The question addressed here is at which biaxial strain in the (010) plane the in-plane stress of Fe2Co3Ni6Pt (Pm) reaches 1.55 GPa, within 0.30 GPa. It is answered by SevenNet-0 calculations in SevenNet 0.13.0. Within the present scheme, calculations are possible exclusively at -2, -1, +1 and +2 %.

The first run, at +2 %, gives 2.81 GPa.

The current value is too high. It is known that more stretching needs more tensile stress. The search therefore moves to +1 %, which yields 1.56 GPa.

With this result inside the tolerance, the search ends.